We want the pressure at which HfO2 (P4_2/nmc) has an elastic constant C33 of 366 GPa. A tolerance of 4 GPa is allowed. The runs use PBEsol in VASP 6.6.1. The setting is limited to a fixed set. It can take 0, 2.5, 5 and 7.5 GPa, and nothing in between.

The first run is at 0 GPa. It gives 341 GPa. As the first run was made at an end of the range and fell short, there is just one direction left to explore. Trying 5 GPa gives 390 GPa. Draw a straight line through the last two points. It hits the target near 2.6 GPa. The next run is at 2.5 GPa and gives 366 GPa. Close enough. The search stops after three runs.

The table sums up the runs. The rows follow the order of calculation.

| pressure (GPa) | C33 (GPa) |
|---|---|
| 0 | 341 |
| 5 | 390 |
| 2.5 | 366 |